Our task is to find, among 11 crystals with the rock-salt structure, a crystal whose density equals 3.262 g/cm³ within 0.100 g/cm³. Calculations with BLYP in the unnamed code are carried out for one candidate at a time.

The known values of the mean atomic mass for the candidates are given in the following table.

<table>
<tr><th>candidate</th><th>mean atomic mass (u)</th></tr>
<tr><td>CsBr</td><td>106.41</td></tr>
<tr><td>NaCl</td><td>29.22</td></tr>
<tr><td>YSb</td><td>105.33</td></tr>
<tr><td>SrO</td><td>51.81</td></tr>
<tr><td>PbTe</td><td>167.40</td></tr>
<tr><td>LiF</td><td>12.97</td></tr>
<tr><td>LiCl</td><td>21.20</td></tr>
<tr><td>MgO</td><td>20.15</td></tr>
<tr><td>CaO</td><td>28.04</td></tr>
<tr><td>BaO</td><td>76.66</td></tr>
<tr><td>SrTe</td><td>107.61</td></tr>
</table>

For crystals with the rock-salt structure, earlier results indicate that the density is mostly higher where the mean atomic mass is higher. The choice of candidate is guided accordingly. The search starts at SrO, whose calculated density is 4.761 g/cm³. Too high a value calls for a lower mean atomic mass. The next candidate is LiF, at 12.97 u, and it yields 2.530 g/cm³. The last two results suggest, on a straight line, a mean atomic mass of about 25.71 u. We therefore calculate CaO, whose mean atomic mass of 28.04 u is the closest remaining, and obtain 3.224 g/cm³. The value is within the tolerance of the target, and this crystal is the one sought.